Using the unnamed code with r2SCAN+rVV10, we vary the biaxial strain in the plane normal to [001] for Sb (R-3m) until its shortest interatomic distance comes to 2.983 Å, within 0.003 Å. We can run the calculation at 0, +0.25, +0.44, +0.5 and +4.68 %, but not at any other setting.

A first run at 0 % yields 2.920 Å. Setting +0.44 % is tried next and gives 2.926 Å. The choice follows from the last result being too low, since stretching a crystal usually moves its atoms apart. A linear estimate from the last two runs puts the target near +4.620 %. We run at +4.68 %, the closest available setting, and obtain 2.982 Å. This is within the tolerance, so the search stops here.